### Locating a prescribed density within crystals of space group P3m1

Which of 11 crystals of space group P3m1 has a density of 5.7 g/cm³, within 0.1 g/cm³? The density is calculated for one candidate at a time with SCAN in GPAW.

The following table gives the known mean atomic mass of each candidate.

| candidate | mean atomic mass (u) |
|---|---|
| Si3Sn | 51 |
| Ga2AsP | 61 |
| GaAlAs2 | 62 |
| Ga2SbAs | 84 |
| Ga4AsN3 | 49 |
| AlBN2 | 16 |
| Ga3SbAsP | 73 |
| LiAlO2 | 16 |
| ZrSi3Ge4 | 58 |
| Cd2TeSe | 108 |
| SiGe3 | 61 |

The choice is guided by a trend seen in earlier results for crystals of space group P3m1. In these, the density is mostly higher where the mean atomic mass is higher.

The first candidate is LiAlO2. Its density comes out as 2.7 g/cm³.

The value lies below the target. A higher mean atomic mass is called for, and Ga2SbAs, at 84 u, gives 5.4 g/cm³.

The next candidate, Cd2TeSe, has a higher mean atomic mass of 108 u, since the last result was too low. It gives 5.7 g/cm³.

With this result the target is met within the tolerance. This crystal is the answer, and the search took three runs.